# A search among crystals of two elements for a prescribed mean nearest-neighbour distance

Using the unnamed code at the PBE level, we calculate the mean nearest-neighbour distance of 15 crystals of two elements one at a time until a value of 2.03 Å, within 0.04 Å, is found. For each candidate, the mean atomic mass is available in advance and is shown below.

| candidate | structure | mean atomic mass (u) |
|---|---|---|
| NdB6 | Pm-3m | 30 |
| NbGe2 | I4/mmm | 79 |
| TaN | I4_1md | 97 |
| Ga6As | R-3m | 70 |
| BN | wurtzite | 12 |
| NbAu7 | Im-3m | 184 |
| Co4C | Pm-3m | 50 |
| Ge3Sn | Cm | 84 |
| Ni3Te2 | P2_1/m | 86 |
| SiGe3 | C2/m | 61 |
| CoCu3 | Fm-3m | 62 |
| SiGe | I-4m2 | 50 |
| TaV2 | cubic Laves | 94 |
| SiC | R3m | 20 |
| FeNi | P4/mmm | 57 |

Previous results for crystals of two elements reveal a positive correlation: those with a higher mean atomic mass mostly exhibit a larger mean nearest-neighbour distance. This informs the order of evaluation.

For the first candidate, FeNi, the calculated mean nearest-neighbour distance is 2.51 Å. The result is above the target, so BN, with a lower mean atomic mass of 12 u, is calculated next and gives 1.57 Å. A straight line through the last two results places the target at a mean atomic mass of about 34 u. Of the remaining candidates, NdB6 (30 u) comes closest and gives 1.85 Å. With the value too low, a higher mean atomic mass is sought, and Co4C (50 u) is selected. It returns 2.02 Å. The target is reproduced within the tolerance, and this crystal is accordingly selected.